# Which of the crystals that contain gallium has the minimum direct gap we want?

The question is which of 11 crystals that contain gallium has a minimum direct gap of 2.16 eV, to within 0.10 eV. To answer it, we calculate the minimum direct gap candidate by candidate, using PBEsol in VASP 6.6.1.

Before we start, it helps to look at the volume per atom of each candidate. These values come from earlier calculations:

```
candidate          volume per atom (Å³)
Al3Ga2AsP4 (Imm2)                 20.79
InGaZnO4 (R3m)                    11.71
Al3GaSbAs3 (Ima2)                 24.39
GaSiCN (P3m1)                     10.76
Sr2TaGaN4 (P4mm)                  14.92
AlGa2In2P5 (Imm2)                 22.17
AlGa3As3P (Amm2)                  22.08
Ga3As2P (Pmn2_1)                  21.77
Sr2TaGaO6 (Fm-3m)                 12.27
Al7GaN8 (Pm)                      10.57
Y2AlGaP4 (Cm)                     25.15
```

We can use a trend seen in earlier results for crystals that contain gallium. Those with a larger volume per atom mostly have a smaller minimum direct gap, which tells us where to look.

We start with InGaZnO4. Its minimum direct gap comes out as 1.16 eV.

We are below the target, which points to a smaller volume per atom. The next candidate is Al7GaN8, with a volume per atom of 10.57 Å³, and it gives 3.78 eV.

A linear estimate based on the last two results points to a volume per atom of about 11.27 Å³. We pick GaSiCN, whose volume per atom of 10.76 Å³ is nearest among the remaining crystals, and get 2.85 eV.

This search ends without finding the crystal we wanted. According to the results so far and the rule we used to choose candidates, its volume per atom should lie between 10.76 Å³ and 11.71 Å³. None of the untried candidates has a volume per atom in that range. Over all three runs, the closest result was the one for GaSiCN, at 2.85 eV.